## Search among crystals with the fluorite structure for a crystal with a given maximum zone-centre phonon frequency without LO shift

To find a maximum zone-centre phonon frequency without LO shift of 140.5 cm⁻¹ within 20.0 cm⁻¹ among 13 crystals with the fluorite structure, candidates are calculated one at a time with LDA in VASP.

The mean nearest-neighbour distance of each candidate, known from earlier calculations, is listed below.

\begin{tabular}{lr}
\hline
candidate & mean nearest-neighbour distance (Å) \\
\hline
NiW2 & 2.455 \\
HgF2 & 2.369 \\
CaF2 & 2.303 \\
PbF2 & 2.517 \\
IrSn2 & 2.734 \\
SrF2 & 2.458 \\
SnF2 & 2.476 \\
PdSn2 & 2.769 \\
CdF2 & 2.302 \\
MgF2 & 2.099 \\
TiO2 & 2.053 \\
SiO2 & 1.957 \\
AuSn2 & 2.870 \\
\hline
\end{tabular}

Previous results for crystals with the fluorite structure link a larger mean nearest-neighbour distance mostly to a lower maximum zone-centre phonon frequency without LO shift, and the choice is based on this.

SiO2 comes first and gives 615.6 cm⁻¹. Too high. The next candidate has a larger mean nearest-neighbour distance: IrSn2, at 2.734 Å, gives 154.3 cm⁻¹. This result is within tolerance of the target, so this is the crystal sought.